Locating a crystal with a chosen net spin moment per atom among crystals of space group P4/mmm

We look for a crystal among 11 crystals of space group P4/mmm whose net spin moment per atom is 0.98 μB, to within 0.07 μB. Each candidate is calculated separately with TPSS, using VASP 6.6.1. All structures come from a preceding relaxation carried out with PBE.

The table below lists the density of states near the Fermi level of each candidate, known from earlier calculations.

```
candidate   DOS within 0.2 eV of the Fermi level (states/eV per atom)
Fe2Co2NiPd                                                      0.834
La2AlFeO6                                                       0.263
Co5Si3Ge2                                                       0.477
TiRuPb2O6                                                       0.281
Mn6Hg2CN                                                        0.568
Y2VCrO6                                                         0.299
TiVPb2O6                                                        0.205
Mn6Co2CN                                                        0.700
Mn6GaInC2                                                       0.701
Pr2VCrO6                                                        0.632
Co6WMo                                                          0.558
```

Among crystals of space group P4/mmm, a higher density of states near the Fermi level mostly goes with a larger net spin moment per atom, as earlier results show. We use this to choose which candidate to calculate.

The first candidate is TiRuPb2O6. Its net spin moment per atom comes out as 0.14 μB.

Too low. The next candidate should have a higher density of states near the Fermi level, so we take Co6WMo, whose density of states near the Fermi level is 0.558 states/eV per atom. Result: 0.23 μB.

That is too low, so a crystal with a higher density of states near the Fermi level is next: Mn6GaInC2, with a density of states near the Fermi level of 0.701 states/eV per atom. It gives 0.98 μB.

The search is complete: this is the crystal we were after, found after three runs.